**Search over strain along [110] under uniaxial stress for a target maximum zone-centre phonon frequency without LO shift of ScInN2 (P4/mmm)**

The maximum zone-centre phonon frequency without LO shift of ScInN2 (P4/mmm) should reach 524.40 cm⁻¹ within 0.50 cm⁻¹. The strain along [110] under uniaxial stress is varied to find the point. Method: LDA, program: CP2K 2026.2. Calculations can be done for -1, -0.5, 0, +0.5 and +1 % and for no other settings.

First setting 0 %. The value comes out as 526.54 cm⁻¹. Above target. With one point the trend is unknown, so +0.5 % is tried next. Result: 529.31 cm⁻¹. Drawing a straight line through the two latest runs points to about -0.39 %. So the next run is at -0.5 %, which gives 524.47 cm⁻¹. This is close enough. The search is complete after three runs.